For TiNb4N5 (C2/m), the pressure giving a density of 7.87 g/cm³ within 0.01 g/cm³ is searched for, using r2SCAN as implemented in VASP. The settings considered here are restricted to 0, 3, 6 and 12 GPa.

The search is begun at 12 GPa, where 8.01 g/cm³ is found.
It is known that pressure raises the density. With the current value too high, the calculation was therefore repeated at 6 GPa, which yielded 7.87 g/cm³.
This lies within the tolerance, and the search was concluded after two runs.